Goal: pick, from 8 crystals that contain sodium, a crystal with a band gap of 0.464 eV within 0.040 eV. The band gap comes from OFR2 runs in VASP 6.6.1, one candidate at a time.

The following table gives the volume per atom of the candidates, taken from earlier calculations.

| candidate | structure | volume per atom (Å³) |
|---|---|---|
| NaNbO3 | P4mm | 12.4 |
| NaMg4As2P | P4/mmm | 22.8 |
| Na2AlGaS4 | I-4 | 22.1 |
| CsNa2Sb | Heusler | 31.4 |
| Na2O | rutile | 16.1 |
| CsNa2As | Heusler | 27.6 |
| CsNa2P | Heusler | 26.3 |
| CsNa2Bi | Heusler | 33.4 |

Among crystals that contain sodium, those with a larger volume per atom mostly have a smaller band gap, according to earlier results. We use this to choose the next candidate.

The first candidate is CsNa2Sb, with a band gap of 0.940 eV. The result exceeds the target. We move to a larger volume per atom and take CsNa2Bi (33.4 Å³), which yields 0.444 eV. This crystal satisfies the target of 0.464 eV within the tolerance, and the search closes after two runs.